### Selecting from crystals of space group R-3m that contain germanium by density of states near the Fermi level

Which of 9 crystals of space group R-3m that contain germanium has a density of states near the Fermi level of 0.918 states/eV per atom, within 0.030 states/eV per atom? We calculate the density of states near the Fermi level with PBE in VASP, one candidate at a time. From earlier calculations, the candidates have the following volumes per atom:

| candidate | volume per atom (Å³) |
|---|---|
| ZnGeTe2 | 25.4 |
| CaLi4CdGe2 | 18.0 |
| ZnGeS2 | 18.4 |
| Mn2Co4HgGe | 12.6 |
| ZnGeSe2 | 21.1 |
| ZrMoGe2 | 18.7 |
| GePb | 30.2 |
| TaWGe2 | 17.7 |
| TiGe | 16.4 |

The choice follows a trend seen in earlier results for crystals of space group R-3m that contain germanium. Those with a larger volume per atom mostly have a lower density of states near the Fermi level.

1. For ZnGeTe2, the first candidate, the calculation gives 0.307 states/eV per atom.
2. Since the value is too low, we choose TiGe, whose volume per atom is smaller at 16.4 Å³. Its result is 0.939 states/eV per atom.

This crystal meets the target of 0.918 states/eV per atom. The search ends after two runs.